**Identification of a crystal with a specified maximum zone-centre phonon frequency without LO shift among crystals of space group I-42m**

This record covers a search among 8 crystals of space group I-42m for a maximum zone-centre phonon frequency without LO shift of 773.52 cm⁻¹ within 20.00 cm⁻¹. The maximum zone-centre phonon frequency without LO shift of each candidate was calculated individually, using LDA in the unnamed plane-wave code.

The mean atomic mass was known for each candidate in advance:

```
candidate	mean atomic mass (u)
GaIn3S4	67.8
SrCaPb2O6	63.8
SrCaSn2O6	46.1
Cs2RbTaSe8	97.0
Cs2RbTaS8	65.7
SrCaHf2O6	58.1
GaIn3Se4	91.3
GaIn3Te4	115.6
```

For crystals of space group I-42m, earlier results indicated that the maximum zone-centre phonon frequency without LO shift was mostly lower where the mean atomic mass was higher. The search made use of this. The first candidate was GaIn3Te4, with a maximum zone-centre phonon frequency without LO shift of 202.70 cm⁻¹. Since the value fell short of the target, SrCaPb2O6 was chosen for its lower mean atomic mass of 63.8 u. The result was 665.39 cm⁻¹. By linear estimate, the target corresponded to a mean atomic mass of about 51.7 u. SrCaSn2O6 was the closest remaining match at 46.1 u and gave 772.44 cm⁻¹. This crystal matched the requirement, and the search ended after three runs.